The question was which of 10 crystals with the zinc-blende structure that contain sulfur had a volume per atom of 34.11 Å³, within 0.80 Å³. We calculated the volume per atom one candidate at a time, with PBE in GPAW 26.7.0. The table below lists the known mean atomic mass of each candidate.

| candidate | mean atomic mass (u) |
|---|---|
| CdS | 72 |
| MgS | 28 |
| BeS | 21 |
| HgS | 116 |
| NaS | 28 |
| FeS | 44 |
| BaS | 85 |
| CuS | 48 |
| SnS | 75 |
| ZnS | 49 |

Earlier results for crystals with the zinc-blende structure that contain sulfur showed a pattern. Those with a higher mean atomic mass mostly had a larger volume per atom. This guided the choice. We started with BaS. It gave 43.89 Å³. That was too high. So a crystal with a lower mean atomic mass came next: ZnS, with 49 u. It gave 20.13 Å³. From the last two results, a straight line pointed to a mean atomic mass near 70 u. We took CdS, whose mean atomic mass was 72 u. It gave 25.88 Å³. The result was below the target. We chose SnS, whose mean atomic mass was higher at 75 u. It gave 34.58 Å³. That result lay within the tolerance. This was the crystal looked for, found after four runs.